For ZnSiN2 (R-3m), the question is at which biaxial strain in the (0001) plane the band gap reaches 2.023 eV, within 0.020 eV. Calculations with LDA in CP2K 2026.2 answer it one run at a time. Before these calculations, each structure was relaxed with another method, PBEsol. The calculations can only be carried out at a fixed set of settings, namely -1.6, -0.8, 0, +0.8 and +1.6 %.

Starting at 0 %, the calculation returns 2.142 eV.

The value is above the target, but from one run we cannot yet tell which way the setting should change. A second run at −0.8 % gives 2.257 eV.

The last two points, joined by a straight line, suggest about +0.83 %. So the next run is at +0.8 %, the nearest setting, with a result of 2.032 eV.

The target of 2.023 eV has now been reached closely enough, and the search finishes after three runs.